The target is a volume per atom of 12.657 Å³ for Cu2O (Pn-3m), with a tolerance of 0.040 Å³, and the setting to be varied is the pressure. The calculations are done with rigid-ion Morse in LAMMPS. Runs can be carried out only at 0, 3, 6 and 9 GPa, so the answer has to be found among these settings.

The search begins at 0 GPa, where the result is 12.978 Å³.

So far the value is too high. Since pressure lowers the volume per atom, the next setting should lie on the side that corrects this, and 3 GPa was chosen. It gave 12.662 Å³. This is close enough to the target to end the search, which took two runs in total.